Lattice thermal conductivity at 300 K of AlBP2 (R3m) as a function of strain along [11-20] under uniaxial stress

The question here is at which strain along [11-20] under uniaxial stress the lattice thermal conductivity at 300 K of AlBP2 (R3m) reaches 59.0 W/(m K), within 0.8 W/(m K). We answer it with calculations using PBEsol in GPAW 26.7.0. Results can be looked up for the settings -1, 0, +1 and +2 %, but not for any intermediate setting.

A first calculation at 0 % yields 60.9 W/(m K).

The result is above the target. A single run does not tell us the direction, so a second one follows at -1 %, giving 62.8 W/(m K).

From a linear estimate based on the last two runs, the target should lie at about +1.0 %. Running at +1 %, the closest available setting, gives 57.0 W/(m K).

The closest result is 60.9 W/(m K), obtained with 0 %. That setting and its neighbour form the pair 0 % and +1 %, whose results bracket 59.0 W/(m K) without either falling within the tolerance. A straight line between them meets the target at approximately +0.5 %.